To find which of 12 crystals of four elements has a volume per atom of 12.9 Å³ within 0.6 Å³, candidates are calculated one at a time with PBEsol in VASP 6.6.1. For each candidate, the mean atomic mass is already known:

| candidate | structure | mean atomic mass (u) |
|---|---|---|
| Li16Ta2N8O | R-3 | 22.3 |
| Mg3Zn3Se4S2 | Pmn2_1 | 54.1 |
| InRe6GeC2 | P4/mmm | 132.9 |
| Cs4LiCoBr8 | P4/mmm | 88.3 |
| NaAuRe2O8 | I-4 | 60.0 |
| TaMoCN | P-6 | 75.7 |
| SiGeSnN4 | I2_12_12_1 | 39.4 |
| YAl4GaN6 | Cm | 29.2 |
| Mg14MnCuO16 | P4/mmm | 22.3 |
| Mg2Zn2Se3S | P3m1 | 56.0 |
| Zr2HfVN4 | Pmm2 | 58.5 |
| AlBSbP | I2_12_12_1 | 47.6 |

Earlier results for crystals of four elements show that those with a higher mean atomic mass mostly have a larger volume per atom. This guides the choice of the next candidate.

First, Cs4LiCoBr8 is calculated. Its volume per atom is 42.1 Å³. Since the value is too high, the search turns to a lower mean atomic mass, choosing Li16Ta2N8O (22.3 u). It gives 9.5 Å³. A linear estimate places the target at a mean atomic mass of about 29.2 u. The nearest candidate still available is YAl4GaN6, with 29.2 u, and its result is 11.7 Å³. Joining the last two results with a straight line points to a mean atomic mass of roughly 33.0 u. Of those left, SiGeSnN4, at 39.4 u, is nearest. It gives 11.8 Å³. Too low, so AlBSbP is tried next, with a higher mean atomic mass of 47.6 u. Its result is 19.0 Å³. The search ended without a match. Judging by the results so far and the rule that guided the search, the wanted crystal should have a mean atomic mass between 39.4 u and 47.6 u, but none of the untried candidates falls in that range. The closest result was that of SiGeSnN4, at 11.8 Å³.